The task is to find, among 13 crystals of three elements, one with a bulk modulus of 294.7 GPa, give or take 10.0 GPa. Each candidate is calculated in turn with PET-OMAD-S in UPET 0.3.1. Each candidate's mean nearest-neighbour distance is already known from past calculations. The table gathers them in one place.

| candidate | structure | mean nearest-neighbour distance (Å) |
|---|---|---|
| CaCuPt4 | Cmmm | 2.66 |
| AlB3N4 | Cm | 1.60 |
| Ti2CdPb | Pmmm | 2.95 |
| AlIn3P4 | P-4m2 | 2.48 |
| Cd5Se4S | R3m | 2.60 |
| Ti2Al3C4 | P6_3/mmc | 2.04 |
| RbLiS | P4/nmm | 2.78 |
| Rh2W2C | R-3m | 2.33 |
| LuOF | R-3m | 2.26 |
| Nb6AuPt | Pm-3 | 2.63 |
| Ba3Se2S | Immm | 3.22 |
| HfMo5N6 | C2/m | 2.15 |
| Sn2SeS | P4/mmm | 2.92 |

For crystals of three elements, the mean nearest-neighbour distance and the bulk modulus tend to move in opposite directions. Earlier results show that a larger mean nearest-neighbour distance mostly means a lower bulk modulus. The search follows that hint.

The search opens with Cd5Se4S. Its bulk modulus is 52.6 GPa.

This is below the target. A candidate with a smaller mean nearest-neighbour distance should help, and Ti2Al3C4 has one, at 2.04 Å. Its result is 197.5 GPa.

By a linear estimate, the target sits at a mean nearest-neighbour distance of about 1.66 Å. The best match left is AlB3N4, whose mean nearest-neighbour distance is 1.60 Å. The calculation gives 300.1 GPa.

It lies within the tolerance, so this is the crystal that was sought. The search took three runs.